## Finding the share of Sb replaced by As that gives GaIn4Sb5 (Imm2) a target formation energy

The aim of this search is to find the share of Sb replaced by As at which the formation energy of GaIn4Sb5 (Imm2) reaches -0.175 eV/atom, within 0.008 eV/atom. Each run is a PBEsol+D3(BJ) calculation in SIESTA 5.4.2. Calculations are possible at 0, 40, 60, 80 and 100 %. Settings in between these values are not covered.

The first run, at 0 %, gives -0.008 eV/atom.

The first run used the setting at one end of the available range, and its result was too high. Only settings on one side of it remain, so the next run uses 40 %, which gives -0.065 eV/atom.

The last step helped without going far enough, so the search goes on to 60 %. There the result is -0.098 eV/atom.

The change was in the right direction but too small. Moving further, to 100 %, gives -0.171 eV/atom.

That is close enough to the target of -0.175 eV/atom, and the search stops after four runs.